At which pressure does the mean nearest-neighbour distance of SnGeSiC (Cm) come to 2.07 Å, within 0.01 Å? I used PBEsol calculations in GPAW to find out. Only the settings 0, 5, 10 and 20 GPa are open to calculation here.

The first run, at 20 GPa, gives 2.04 Å. The current value is too low. From physics, pressure usually brings the atoms closer together. The next setting is therefore 5 GPa, and there the value is 2.07 Å. With this result the search is finished, after two runs in total.